We ask which of 13 single layers that contain selenium has an electron affinity of 4.09 eV, within 0.07 eV. The electron affinity is calculated with HSEsol in VASP 6.6.1, one candidate at a time. All calculations start from crystal structures that were first relaxed with PBE.

For each candidate, the table below lists the band gap obtained in earlier calculations.

\begin{tabular}{lr}
\hline
candidate & band gap (eV) \\
\hline
ZrHfSe2S2 & 1.2 \\
Hf2Se3S & 1.4 \\
BiSb3Te2Se4 & 1.2 \\
InCuSe2 & 2.1 \\
MnPtSe2S2 & 0.6 \\
GeSnSe2S2 & 0.9 \\
Al4Ga2Se3S3 & 2.8 \\
WMoTe2Se2 & 1.7 \\
GaInSeS & 2.1 \\
ZrHfSeS5 & 1.8 \\
As2Se3 & 2.6 \\
ZrSe2 & 1.1 \\
Sc2Se2S & 2.1 \\
\hline
\end{tabular}

Earlier results for single layers that contain selenium show that those with a larger band gap mostly have a smaller electron affinity. This trend guides the choice among the candidates. We begin with As2Se3, for which the calculation gives 3.55 eV. That falls short of the target, which points to a smaller band gap. The next candidate is InCuSe2 (2.1 eV), and it yields 4.07 eV. That crystal meets the target within the tolerance, so the search concludes here, having taken two runs.